## Selecting from barium-doped crystals by change in volume per atom

The question is which of 11 barium-doped crystals reaches a change in volume per atom of 1.45 %, within 0.10 %. We answer it by calculating one candidate after the other with r2SCAN in the unnamed code.

We start from values of distance to the site's neighbours that were already calculated for every candidate:

```
candidate     crystal structure                      defect  mean distance to neighbours (Å)
LaN3O6                      R3m  Ba-doped, cell of 50 atoms                            2.814
CsAgF3                   I4/mcm  Ba-doped, cell of 30 atoms                            2.957
K2NbSbO6                   Pmm2  Ba-doped, cell of 40 atoms                            2.823
KPd2O3                     R-3m  Ba-doped, cell of 48 atoms                            2.692
Sr4Sn2BiSbP4               I4mm  Ba-doped, cell of 24 atoms                            3.245
KCuH3                    I4/mcm  Ba-doped, cell of 40 atoms                            2.756
SrSiO3         cubic perovskite  Ba-doped, cell of 40 atoms                            2.643
SrCa5                      C2/m  Ba-doped, cell of 36 atoms                            4.045
KNbO3                      Amm2  Ba-doped, cell of 30 atoms                            2.820
Y2ScGaN4                    R3m  Ba-doped, cell of 32 atoms                            2.605
Cs2MnTe2                   C2/c  Ba-doped, cell of 30 atoms                            3.872
```

A useful guide comes from earlier results for barium-doped crystals. Those with a larger distance to the site's neighbours mostly have a smaller change in volume per atom, so we pick candidates with this in mind.

First we calculate Ba-doped Y2ScGaN4 and find 5.02 %. This is too high, so we turn to a crystal with a larger distance to the site's neighbours: Ba-doped Sr4Sn2BiSbP4, whose distance to the site's neighbours is 3.245 Å. It gives 1.54 %. This is the crystal we were looking for, and the search ends here after two runs.